Thickness of a film with (10-10) faces as a control on the surface energy of Ca2PbF6 (P-3m1)

We ask at which thickness of a film with (10-10) faces the surface energy of Ca2PbF6 (P-3m1) reaches 0.387 J/m², within 0.006 J/m², and answer this with PBE calculations in Quantum ESPRESSO. Calculations are available only at the following settings: 3.5, 7, 10.4 and 13.9 Å.

A first calculation at 13.9 Å gives a value of 0.513 J/m². With the extreme setting already giving too high a value, the search can only proceed in one direction. The next run therefore uses 7 Å, and the value it gives is 0.498 J/m². That moved toward the target without reaching it. Continuing in the same direction to 3.5 Å gives 0.384 J/m². With the result now inside the tolerance, the search ends. It required three runs in all.